Biaxial strain in the (001) plane as a means to set the in-plane stress of YSc2Al3N6 (C2/m)

The target is an in-plane stress of 4.9 GPa ± 1.0 GPa for YSc2Al3N6 (C2/m). The required biaxial strain in the (001) plane is found from PBEsol runs in Quantum ESPRESSO. Calculations are available only at -2, -1, +1 and +2 %.

A first calculation at -1 % yields -5.1 GPa. The value is too low. Since more stretching needs more tensile stress, the next setting is +1 %, which gives 4.6 GPa. This is within tolerance of the target, and no further runs are needed.